Data for crystals that contain lead: locating a given minimum direct gap

A minimum direct gap of 0.498 eV, to within 0.080 eV, is sought among 11 crystals that contain lead. Each candidate in turn is calculated with LDA in GPAW. Before these calculations, the crystal structures were relaxed with PBE. For every candidate, the mean atomic mass is known in advance:

```
candidate,structure,mean atomic mass (u)
MgPb4Se2S3,Cm,111
Zr2SnPbO6,P4/mmm,60
HfTiPb2O6,Pmm2,74
ZrHfPb2O6,Fm-3m,78
SnPb3Te4,P4/mmm,156
Ba2HfPbO6,Fm-3m,76
Pb3TeSe2,Immm,151
Pb4Te2SeS,C2/m,149
Li4PbSe2I2,P4/mmm,72
Hf2SiPbO8,P2,60
Pb6Te3Se2S,C2,151
```

The choice is guided by earlier results for crystals that contain lead: within that group, those with a higher mean atomic mass mostly show a smaller minimum direct gap.

1. The first candidate is Pb3TeSe2, with a minimum direct gap of 0.304 eV.
2. This is too low, so the next candidate has a lower mean atomic mass: Pb4Te2SeS, with 149 u. It gives 0.513 eV.

This is the crystal sought, as its value is close enough to 0.498 eV.